The question is which of 11 crystals of space group R-3m that contain nitrogen has an elastic constant C44 of 100 GPa, within 3 GPa. The elastic constant C44 is calculated with PET-MAD-S 1.6 in UPET, one candidate at a time. From earlier calculations, the formation energy of each candidate is already known:

| candidate | formation energy (eV/atom) |
|---|---|
| Sc4GaN5 | −1.816 |
| YAl4N5 | −1.400 |
| Sc4AlN5 | −2.043 |
| Sc2Nb2CN3 | −1.338 |
| AlWN2 | −0.771 |
| Sc4InN5 | −1.765 |
| Zr5CN4 | −1.820 |
| YGa4N5 | −0.468 |
| GaIn4N5 | 0.032 |
| Hf5CN4 | −1.783 |
| InAlN2 | −0.568 |

Among crystals of space group R-3m that contain nitrogen, a higher formation energy mostly goes with a lower elastic constant C44, at least in earlier results. That is a useful guide here.

For Zr5CN4, the first candidate, the calculation gives 169 GPa. Since the result is above the target, I picked AlWN2, with a higher formation energy of −0.771 eV/atom, and got 261 GPa. Here AlWN2 breaks the rule of thumb, moving away from the target, so more than formation energy matters. With the last result too high, GaIn4N5 follows (formation energy 0.032 eV/atom, which is higher), and it gives 96 GPa. Since the result is below the target, I picked YGa4N5, with a lower formation energy of −0.468 eV/atom, and got 101 GPa. With that, the search is over, since this crystal meets the target within tolerance.